### Dependence of the band gap of MoTe2 (single layer) on share of Te replaced by Se

Calculations with PBE, performed in FLEUR, were used to establish at which share of Te replaced by Se the band gap of MoTe2 (single layer) came to 1.438 eV within a tolerance of 0.020 eV. Runs were possible only at the following settings: 0, 33.3, 66.7, 83.3 and 100 %.

At 0 %, the initial calculation yielded 1.084 eV.

Since the first run already lay at an end of the range and fell below the target, the remaining choices lay on a single side. The search moved to 33.3 %, where the result was 1.202 eV.

The last two results, joined by a straight line, pointed to roughly 100 %. Since 100 % was the nearest available setting, the run was made there, giving 1.450 eV.

This value satisfied the tolerance set for the target, and the search finished after three runs in total.